At which biaxial strain in the (0001) plane does the band gap of CdSe (wurtzite) come to 0.584 eV, within 0.004 eV? This is answered by PBE+D3(BJ) calculations carried out in CP2K. Only -3, -2, -1 and 0 % are supported as settings for new runs.

A first run is made at 0 %, giving 0.603 eV. With the end of the range already tried and found too high, the remaining settings all lay on one side. Of these, -1 % was chosen next. It gave 0.586 eV. Since the target is reached within the tolerance, the search is complete.